Which of these 13 crystals that contain sulfur reaches a formation energy of −1.36 eV/atom, to within 0.08 eV/atom? Candidates were calculated one by one, r2SCAN in the unnamed code.

Earlier calculations give the following volumes per atom for the candidates:

| candidate | structure | volume per atom (Å³) |
|---|---|---|
| Pb2SeS | P4/mmm | 28.099 |
| Zn3HgS4 | P3m1 | 21.029 |
| MgS | NiAs type | 17.688 |
| MgS | wurtzite | 22.682 |
| MgSO4 | Cmcm | 11.585 |
| Hg6Te3SeS2 | Pmmm | 25.234 |
| GeSb2S4 | I-4m2 | 23.056 |
| MgS | rock salt | 17.608 |
| Ca2Zr2S3O3 | Fmm2 | 18.027 |
| Pb4TeSO10 | Cm | 16.806 |
| Sn6Te3SeS2 | Pmmm | 29.139 |
| CaTiS3 | I4/mcm | 20.204 |
| Ge6Te3SeS2 | Pmmm | 23.801 |

Earlier results for crystals that contain sulfur show that those with a larger volume per atom mostly have a higher formation energy. That guides the choice here. Starting with Pb2SeS, the formation energy comes out as −0.68 eV/atom. Too high. Moving to a smaller volume per atom, I ran Ge6Te3SeS2 (volume per atom 23.801 Å³) and got 0.01 eV/atom. For Ge6Te3SeS2 the value moved away from the target. The tendency with volume per atom does not hold here. Since the value is too high, a smaller volume per atom is needed. Pb4TeSO10, with 16.806 Å³, gives −1.32 eV/atom. That is close enough to −1.36 eV/atom to be within the tolerance, so this crystal is the one sought.